Calculations with HSE06 in VASP 6.6.1 are made for one candidate at a time to find which of 9 crystals of three elements has a minimum direct gap of 2.8 eV to within 0.1 eV. Structures used here come from an earlier relaxation with PBEsol. The known mean atomic mass of each candidate is listed below.

```
candidate,structure,mean atomic mass (u)
YPtSb,half-Heusler,135.2
NaBS2,P2_1/c,24.5
TiSO,P2_13,32.0
Y2Br3Cl3,Pm,65.5
AlIn2N3,Cmc2_1,49.8
Pb3TeSe2,P2_1/m,151.2
KNaTe,P4/nmm,63.2
SrMg2O3,Immm,30.7
RbAgI2,P-3m1,111.8
```

Earlier results for crystals of three elements show that those with a higher mean atomic mass mostly have a smaller minimum direct gap. This guides the choice of candidates.

AlIn2N3 is calculated first and gives 2.1 eV. This is too low, so a crystal with a lower mean atomic mass is next: SrMg2O3, with 30.7 u. It gives 5.0 eV. A straight line through the last two results puts the target at a mean atomic mass of about 45.2 u. Of the remaining candidates, TiSO (32.0 u) is nearest. It gives 2.8 eV. The search ends here with this crystal. Total: three runs.